TiN (rock salt): adjusting the strain along [001] under uniaxial stress to obtain a set volume per atom

I wanted to know at which strain along [001] under uniaxial stress the volume per atom of TiN (rock salt) would come to 9.374 Å³, within 0.010 Å³. This was worked out with PBEsol calculations in Quantum ESPRESSO. Calculations could be done only for the settings 0, +1.2, +2.4 and +3.6 %, and no values between or beyond these were available.

The first setting tried was 0 %, and the result was 9.291 Å³.

At this point the value was too low. From physics, stretching a crystal usually gives it more volume. Following this, +1.2 % was run next and gave 9.369 Å³. This result was close enough to the target of 9.374 Å³, and the search was stopped after two runs.